**Selection by density among crystals that contain molybdenum**

Target for this search: a density of 16.6 g/cm³, within 0.5 g/cm³, among 13 crystals that contain molybdenum. The candidates are calculated one by one with PBE in the unnamed code.

The mean atomic mass is already known for every candidate and is listed below.

| candidate | structure | mean atomic mass (u) |
|---|---|---|
| Rh3Mo | P6_3/mmc | 101.2 |
| MoSnS4 | Imma | 57.1 |
| ZrMoN2 | R-3m | 53.8 |
| W5Mo2 | Fmmm | 158.7 |
| HfTi2MoO8 | Cmm2 | 41.5 |
| Mo5Ge3 | I4/mcm | 87.2 |
| MoSi3C4 | Cm | 28.5 |
| K3MoF6 | Fm-3m | 32.7 |
| RuMo | CsCl type | 98.5 |
| NbMo3O8 | P2/m | 42.4 |
| ZrMo3N4 | Cmmm | 54.4 |
| WMo3N4 | P-3m1 | 66.0 |
| W3Mo | R-3m | 161.9 |

The choice is guided by a trend seen in earlier results for crystals that contain molybdenum: where the mean atomic mass is higher, the density is mostly higher as well.

First, Mo5Ge3 was calculated, giving 9.5 g/cm³.

As the value is too low, the search moved to a higher mean atomic mass, choosing W5Mo2 (158.7 u). The calculation gave 16.4 g/cm³.

This identifies the crystal in question, and no further candidates were examined.